The surface energy of films with (311) faces: a targeted search

This page records a search among 11 films with (311) faces for a surface energy of 0.40 J/m² (tolerance 0.10 J/m²). Each candidate was calculated individually with PET-OMAD-S as implemented in UPET.

The following table lists the mean nearest-neighbour distance of each candidate, taken from earlier calculations.

| candidate | crystal structure | film | mean nearest-neighbour distance (Å) |
|---|---|---|---|
| In(311) | fcc | 9.7 Å | 3.15 |
| Al2Pt(311) | antifluorite | 10.7 Å | 2.48 |
| Ru(311) | fcc | 13.5 Å | 2.59 |
| Rh(311) | fcc | 3.4 Å | 2.52 |
| SrB6(311) | Pm-3m | 6.3 Å | 1.84 |
| Al(311) | fcc | 3.6 Å | 2.79 |
| LiCd(311) | Fd-3m | 7.8 Å | 2.74 |
| W(311) | bcc | 3.8 Å | 2.46 |
| Nb(311) | bcc | 5.5 Å | 2.69 |
| Sr(311) | bcc | 8.0 Å | 3.94 |
| Pd(311) | fcc | 10.5 Å | 2.67 |

In earlier results for films with (311) faces, crystals with a larger mean nearest-neighbour distance have mostly shown a lower surface energy. This observation is used to choose among the candidates.

1. The value obtained for Al2Pt(311), the starting candidate, is 1.82 J/m².
2. To lower the result, a candidate with a larger mean nearest-neighbour distance is needed. In(311), at 3.15 Å, gives 0.45 J/m².

The result falls within the tolerance, so this crystal is the one that was looked for, and the search ends after two runs.